Candidates: 8 crystals that contain gallium. The Fermi velocity of each is calculated in turn with MS2 in VASP 6.6.1 until one reaches 4.4 ×10⁵ m/s within 0.1 ×10⁵ m/s. Structures: relaxed in advance with PBEsol, not with the method used for these values. The candidates and their known mean atomic mass values are as follows.

| candidate | mean atomic mass (u) |
|---|---|
| MnGa2Cu (P4/mmm) | 64.48 |
| Ga2PtRh (P4/mmm) | 109.36 |
| MnGa2Fe (P4/mmm) | 62.56 |
| MnGa2Ru (P4/mmm) | 73.86 |
| LaGa2 (P6/mmm) | 92.79 |
| MnGa2Ir (P4/mmm) | 96.65 |
| GaInAsN (R3m) | 68.37 |
| MnGa2Co (P4/mmm) | 63.33 |

Guide for crystals that contain gallium: a higher mean atomic mass mostly means a higher Fermi velocity, according to earlier results.

The search starts with MnGa2Fe, which gives 3.4 ×10⁵ m/s.

Since the value falls short of the target, LaGa2 is chosen next for its higher mean atomic mass of 92.79 u. Result: 4.8 ×10⁵ m/s.

The last value is too high. Moving to a lower mean atomic mass, the next candidate is MnGa2Ru, with 73.86 u. It gives 4.4 ×10⁵ m/s.

The target of 4.4 ×10⁵ m/s is met by this crystal, and the search stops here.